Sequential PBE+D3 calculations in SIESTA 5.4.2 are used to identify, among 9 crystals of space group Pm, a crystal with a band gap of 0.320 eV within 0.020 eV. Structural relaxation was performed with PBE+D3(BJ) before the property calculations. The candidates and their known mean atomic mass:

```
candidate      mean atomic mass (u)
BiSb3Te3Se3                  119.40
Ga8Te3Se3S2                   77.60
Bi2Sb2Te2Se3S                118.57
Bi2Sb2Te3Se2S                123.43
Al8Se5S3                      44.18
Bi2Sb2TeSe4S                 113.70
Bi2Sb2Se5S                   108.84
Bi2Sb2Te5S                   133.15
BiSbTe2Se                    132.98
```

Earlier results for crystals of space group Pm show that a higher mean atomic mass mostly accompanies a smaller band gap. This trend guides the choice of candidates.

The first candidate, Al8Se5S3, gives a band gap of 1.171 eV. The next candidate, BiSb3Te3Se3, has a higher mean atomic mass of 119.40 u, chosen because the last result was too high. Its result is 0.227 eV. A straight line through the last two results places the target at a mean atomic mass of about 111.99 u. The closest remaining candidate is Bi2Sb2TeSe4S (113.70 u), which gives 0.309 eV. This crystal is therefore identified as the one sought, and no further candidates are examined.